## The ionisation energy of films with (10-10) faces and the choice of a crystal

We now seek, among 9 films with (10-10) faces, a crystal with an ionisation energy of 4.872 eV, allowing 0.060 eV. The ionisation energy is obtained with r2SCAN in the unnamed code for one candidate after another. The table below lists the band gap of each candidate, as known from earlier calculations.

```
candidate             crystal structure                    film  band gap (eV)
MgZnSe2(10-10)                     R-3m                   6.6 Å           0.61
Al5GaN6(10-10)                     P31m                   9.4 Å           3.36
MgZn3Cd2O6(10-10)                  P31m                  10.2 Å           1.51
AlGaInAs3(10-10)                 P6_3mc                   7.1 Å           1.27
Ge3Sn(10-10)                      P-3m1        10.8 Å, H-capped           0.52
MgTe(10-10)                           –  7 Å, Te at the surface           2.02
GeC(10-10)                     wurtzite        16.9 Å, H-capped           2.83
In6SbAs2P3(10-10)                  P31m                   6.5 Å           1.18
Al3In3SbAs3P2(10-10)               P31m                  18.6 Å           1.37
```

In earlier results for films with (10-10) faces, the crystals whose band gap is larger mostly have an ionisation energy that is higher. This trend guides the choice.

We begin with In6SbAs2P3(10-10) and obtain 5.381 eV. Too high. Following the rule of thumb, we choose Ge3Sn(10-10), whose band gap of 0.52 eV is smaller, and find 4.391 eV. The two latest results, taken on a straight line, point to a band gap of roughly 0.84 eV. We choose MgZnSe2(10-10), whose band gap of 0.61 eV is the nearest remaining, and obtain 5.044 eV. At this point the search ends without a match. The results so far, together with the rule that guided the search, indicate that the crystal we want should have a band gap between 0.52 eV and 0.61 eV. None of the untried candidates falls in that range. The closest result came from MgZnSe2(10-10), at 5.044 eV.